I want to find the strain along [100] under uniaxial stress at which Ba2ScTaO6 (Pmm2) has a band gap of 1.24 eV, within 0.02 eV. For this I use PBE in GPAW 26.7.0. For this question I work with the settings -3, -1.5, 0, +1.5 and +3 % only, because those are the ones at which a run can be done.

At 0 % I obtain 1.32 eV. Too high, then. I do not yet know which way to move, so I try +3 %, which gives 1.18 eV.

A straight line through the last two runs reaches the target at about +1.7 %. The nearest setting available is +1.5 %, which gives 1.23 eV. The result lies within the tolerance of the target, so I am done after three runs.